The question was which of 11 crystals that contain phosphorus had a band gap of 0.36 eV, within 0.05 eV. The band gap was calculated with PBEsol+D3 in GPAW, one candidate at a time. The atomic positions and cells had been relaxed with r2SCAN before the present calculations were made.

The values of the mean atomic mass, known in advance for each candidate, are collected below.

| candidate | mean atomic mass (u) |
|---|---|
| In4SbAs2P (Pm) | 95 |
| In2SbP (R3m) | 96 |
| Al3InAsP3 (Pmm2) | 45 |
| Ga2SbP (R3m) | 73 |
| BaCd2P2 (P-3m1) | 85 |
| GaIn2Bi2P (I-4m2) | 125 |
| Mg3Si2GeP6 (C2) | 32 |
| Ga3SbP2 (P3m1) | 65 |
| Al2SbP (R3m) | 52 |
| AlGa2P3 (Cm) | 43 |
| B2SbP (R3m) | 44 |

For crystals that contain phosphorus, earlier work had found that the band gap tended to be smaller when the mean atomic mass was higher. This served as a guide in choosing candidates.

A first calculation, for In2SbP, gave a band gap of 0.00 eV.

The value lay below the target. The next candidate therefore had a lower mean atomic mass: Ga2SbP, with 73 u, which gave 0.00 eV.

The result fell short of the target, and a candidate with a lower mean atomic mass was chosen, Al2SbP at 52 u. This gave 0.38 eV.

The crystal examined last was accordingly the one being looked for.